This page records a search among 12 phosphorus-doped crystals for a substitution energy of 0.9 eV, within 0.2 eV. Each candidate is calculated in turn with PBE in the unnamed code.

The change in volume per atom of each candidate, known from earlier calculations, is listed in the table below.

```
candidate    crystal structure                                                               defect  change in volume (%)
Cd5Hg2Te6Se               Imm2                                            P-doped, cell of 28 atoms                  −2.6
Ga2O3                     C2/m                                            P-doped, cell of 30 atoms                   7.0
Zn2Cd2Te3Se                R3m                                            P-doped, cell of 32 atoms                  −1.1
ZrTi2C3                  P-3m1                                            P-doped, cell of 24 atoms                   3.8
Mg2CdO3                  P-3m1                                            P-doped, cell of 24 atoms                   6.7
ScAlO3                     R32                                            P-doped, cell of 40 atoms                   5.2
Si3GeSn2C4                P3m1                                            P-doped, cell of 40 atoms                   2.8
SiGe2Pb                    R3m                                            P-doped, cell of 28 atoms                   0.0
CoPdO2                    R-3m                                            P-doped, cell of 28 atoms                   3.7
Hf3NbC4                   R-3m                                            P-doped, cell of 32 atoms                   2.7
KBiTe2                    R-3m  P-doped, −0.8% biaxial strain in the (0001) plane, cell of 28 atoms                  −0.5
Si2Ge5Sn                  P3m1                                            P-doped, cell of 32 atoms                  −1.7
```

Earlier results for phosphorus-doped crystals show that those with a larger change in volume per atom mostly have a higher substitution energy. This was used to guide the choice of candidates.

The search is started with P-doped Ga2O3. Its substitution energy is found to be 5.8 eV. With the result above the target, P-doped Hf3NbC4 is calculated next, as its change in volume per atom of 2.7 % is smaller. This yields 0.8 eV. P-doped Hf3NbC4 meets the target with 0.8 eV, after two runs.